### Selection of a crystal with a given band gap from a set of crystals that contain indium

Among 14 crystals that contain indium, the one with a band gap of 1.171 eV, within 0.080 eV, is sought. The band gap is calculated for one candidate at a time with PW91 in SIESTA 5.4.2. Prior to these calculations, all structures had been relaxed with PBEsol.

The mean atomic mass of each candidate is already known and is listed in the following table.

```
candidate	structure	mean atomic mass (u)
Lu3InN4	C2/m	87
ScInN2	R-3m	47
Sc4AlInN6	C2/m	34
Al2GaIn2As5	Cm	73
Sc2AlInN4	R3m	36
Y3Al3In2N8	Cm	43
In2O3	C2/m	56
InAs	zinc blende	95
Al2GaInO6	R3	33
Al4InSb2As3	R3m	69
YSc2InN4	Cmme	44
In5SbAs2P2	I-4m2	91
In5Ni6Pd	Imm2	86
ScZnInO4	R3m	41
```

Among crystals that contain indium, earlier results indicate that the band gap is mostly smaller where the mean atomic mass is higher. This trend was used in selecting candidates.

The first candidate is In5Ni6Pd, for which a band gap of 0.000 eV is obtained.

This result is too low, so a crystal with a lower mean atomic mass is taken next: In2O3, with a mean atomic mass of 56 u. It gives 0.824 eV.

A straight line through the last two results places the target at a mean atomic mass of about 43 u. Of the remaining candidates, Y3Al3In2N8 (43 u) comes closest and gives 1.218 eV.

This crystal is thus the one sought, and no further candidates were calculated. In total, three runs were made.